# Hunting for a particular bulk modulus among crystals that contain tin

The task is to find, among 17 crystals that contain tin, one with a bulk modulus of 89.78 GPa, give or take 6.00 GPa. Candidates are calculated one by one with GFN1-xTB in tblite 0.8.0. Here are the candidates alongside their mean nearest-neighbour distance, as found in earlier calculations.

| candidate | mean nearest-neighbour distance (Å) |
|---|---|
| Si3Ge5Sn2 (Imm2) | 2.470 |
| Si2Ge3Sn (Cc) | 2.469 |
| Si6Ge4SnC (Cm) | 2.309 |
| Si5SnC6 (P3m1) | 1.934 |
| Si6GeSn5 (P3m1) | 2.489 |
| Si5Sn (P2/m) | 2.427 |
| Si5Sn (Cmc2_1) | 2.419 |
| Si2Sn (Cm) | 2.447 |
| Si4SnC5 (R3m) | 1.934 |
| Si3Ge5Sn2 (R3m) | 2.473 |
| Ge4Sn5Pb (R3m) | 2.624 |
| Si5Ge4SnC2 (Cm) | 2.156 |
| Ge5Sn7 (Pmm2) | 2.627 |
| Si3GeSnC3 (Pmm2) | 2.023 |
| SiGe6Sn3 (R3m) | 2.519 |
| GeSnC14 (P-4m2) | 1.654 |
| Si3Ge2Sn5 (R3m) | 2.530 |

The choice is guided by what earlier results show for crystals that contain tin: those with a larger mean nearest-neighbour distance mostly have a lower bulk modulus. For Si3GeSnC3, the first crystal calculated, the bulk modulus is 157.89 GPa. That is too high, so the next candidate should have a larger mean nearest-neighbour distance: Si5Ge4SnC2, with 2.156 Å. It gives 92.20 GPa. That settles it: this is the crystal that meets the target of 89.78 GPa.